Target: a mean nearest-neighbour distance of 2.745 Å ± 0.003 Å for Nb2W (I4/mmm). Setting varied: thickness of a film with (001) faces. Method: r2SCAN, run in the unnamed code. Only the settings 4.9, 9.7, 14.6 and 19.4 Å are available for runs.

At 14.6 Å the first run gives 2.759 Å.

This is too high, and one run does not show which way to go. A second run at 4.9 Å gives 2.708 Å.

The target lies between the results at 4.9 Å and 14.6 Å, so the next run is at 9.7 Å. It gives 2.745 Å.

That is within the tolerance. The search stops here, after three runs.